**The biaxial strain in its plane at which ScSbTeSe2 (single layer) reaches a target mean nearest-neighbour distance**

We ask at which biaxial strain in its plane the mean nearest-neighbour distance of ScSbTeSe2 (single layer) reaches 2.8113 Å, within 0.0008 Å. We answer this with PET-OMat-S+D3(BJ) calculations in UPET 0.3.1. Calculations are available only at 0, +0.5, +1 and +2 %.

We begin with 0 %, which gives 2.8072 Å. The result to date is too low. The next step follows from the fact that stretching a crystal usually moves its atoms apart. Setting +0.5 % gives 2.8109 Å. With this result inside the tolerance, the search stops.